Target: a minimum direct gap of 0.64 eV for CdCu4HgSn2Te8 (Amm2), within 0.01 eV, set by pressure. Runs use HSE06 in VASP. Before these calculations, each structure was relaxed with r2SCAN. Runs can be performed at 0, 2, 4 and 8 GPa and at no other setting.

At 0 GPa, the first result is 0.42 eV. The first run used an extreme setting and gave a value that is too low, which leaves settings on one side only. The next is 4 GPa, giving 0.55 eV.

A straight line through the last two runs reaches the target at about 6.8 GPa. The nearest available setting, 8 GPa, gives 0.64 eV. The target 0.64 eV is met within the tolerance, which ends the search after three runs.